Our goal was a lattice parameter b of 9.6325 Å, within 0.0100 Å, for Y2Sc3AlN6 (C2/m). The question was which pressure gave this, and we found out by calculation with PBE in the unnamed plane-wave code. We could only run calculations at 0, 5, 10 and 15 GPa, so we limited the search to these settings.

Our first run was at 15 GPa. It gave 9.4898 Å.

We were too low at this stage. Since pressure usually shortens the lattice parameters, we moved to 5 GPa, on the side that should correct this. That run gave 9.6271 Å. The value lay within the tolerance, and the search was complete after two runs.